PBEsol calculations with VASP locate the pressure giving CoNi3Si8 (Pmmm) a mean nearest-neighbour distance of 2.3060 Å (tolerance 0.0030 Å). Calculations are available only at 0, 5, 10 and 15 GPa.

A first calculation at 10 GPa yields 2.2642 Å. Because pressure usually brings the atoms closer together, a value that is too low points to 5 GPa. It gives 2.2826 Å. From a straight line through the last two points, the target lies near −1.4 GPa. The run at 0 GPa, closest to it, yields 2.3041 Å. With this result within tolerance, the search for 2.3060 Å ends.